Strain along [1-100] under uniaxial stress required for a target maximum zone-centre phonon frequency without LO shift in ZnO (wurtzite)

The target is a maximum zone-centre phonon frequency without LO shift of 500.24 cm⁻¹ for ZnO (wurtzite), within 0.50 cm⁻¹, and the setting to be found is the strain along [1-100] under uniaxial stress. All runs use MACE-MPA-0 in MACE 0.3.16. Only the settings -1.6, -0.8, 0, +0.8 and +1.6 % can be used for the calculations.

At +1.6 %, the first calculation gives 499.02 cm⁻¹.
The starting setting sat at the edge of what is available, and the value it produced is too low. That leaves only settings on one side. Running +0.8 % next gives 501.52 cm⁻¹.
Between +0.8 % and +1.6 %, two adjacent settings, the result passes through 500.24 cm⁻¹, yet neither setting lands within the tolerance. The closest result is 499.02 cm⁻¹, from +1.6 %. A linear estimate places 500.24 cm⁻¹ at roughly +1.21 %.